## Screening crystals of space group C2/m by minimum direct gap

The search covers 9 crystals of space group C2/m. The goal is a minimum direct gap of 3.329 eV within 0.100 eV, calculated for each candidate in turn with PBE0@PBE in GPAW 26.7.0. You start from structures that were already relaxed with rev-vdW-DF2.

The table gives the mean atomic mass, already known, for every candidate.

| candidate | mean atomic mass (u) |
|---|---|
| PtSnS4 | 73.7 |
| WMoTe4 | 131.7 |
| GeSnBi4Te8 | 146.3 |
| ZnGeO2 | 42.5 |
| PbHClO | 64.9 |
| SnPbBr4 | 107.6 |
| PtSn3Se8 | 98.6 |
| AlPN2 | 21.5 |
| AlTlBr4 | 91.8 |

We pick candidates with a simple rule that holds for crystals of space group C2/m: a higher mean atomic mass usually comes with a smaller minimum direct gap.

GeSnBi4Te8 comes first, with a minimum direct gap of 1.182 eV. Since the value falls short of the target, PtSnS4 comes next, with a lower mean atomic mass of 73.7 u. It gives 2.649 eV. From a linear estimate, the target sits at a mean atomic mass of about 40.0 u. ZnGeO2, with 42.5 u, is the nearest candidate left and gives 3.196 eV. A linear estimate from the last two results points to a mean atomic mass near 34.9 u. The closest remaining candidate is AlPN2 (21.5 u), which yields 3.379 eV. The value is close enough to 3.329 eV, so this crystal is the answer.